Here's the question: at which biaxial strain in the (0001) plane does the in-plane stress of ZrMoN2 (R-3m) reach 2.54 GPa, to within 0.50 GPa? We answer it with PET-MAD-S 1.6 calculations in UPET. Here the choice is fixed in advance: a run is possible at -1.5, -0.75, +0.75 and +1.5 % and at no other setting.

Our first run is at -1.5 %, and it returns -4.39 GPa. With the value too low, and given that more stretching needs more tensile stress, the next setting to try is -0.75 %. It gives -2.38 GPa. From a linear estimate based on the last two runs, the target should be near +1.09 %, so the next run is at +0.75 %, the nearest available, giving 2.58 GPa. So we are within the tolerance of the target and can stop here.